**Target band gap: a search among films that contain zinc**

Target: a band gap of 1.9 eV, within 0.1 eV, among 10 films that contain zinc. Candidates are calculated sequentially with PBEsol in GPAW.

Earlier calculations give the following values of mean nearest-neighbour distance for the candidates.

| candidate | crystal structure | film | mean nearest-neighbour distance (Å) |
|---|---|---|---|
| Zn2Ga4Au3(111) | – | 10 Å, Zn at the surface | 2.58 |
| ZnAl2Ga2Pt(010) | R3m | 4.2 Å | 2.51 |
| Zn2HgSe3(100) | Imm2 | 4.1 Å | 2.41 |
| ZnSnP2(110) | I-42d | 8.0 Å | 2.38 |
| Zn2CdHgS4(010) | Cm | 3.9 Å | 2.30 |
| ZnHgS2(11-20) | R3m | 4.0 Å | 2.31 |
| ZnCl2(100) | Pna2_1 | 9.6 Å | 2.20 |
| Li3Zn2In4(0001) | – | 9 Å, Zn at the surface | 2.75 |
| Mg3Zn2O5(001) | Immm | 7.5 Å | 2.05 |
| MnZn(110) | CsCl type | 8.3 Å | 2.56 |

The search draws on a trend seen in earlier results for films that contain zinc, where a larger mean nearest-neighbour distance mostly comes with a smaller band gap. The first candidate is ZnCl2(100), with a calculated band gap of 3.2 eV. As the value exceeds the target, a crystal with a larger mean nearest-neighbour distance is chosen next. This is Zn2HgSe3(100), at 2.41 Å, and the result is 1.9 eV. The value is close enough to 1.9 eV, so this is the crystal required.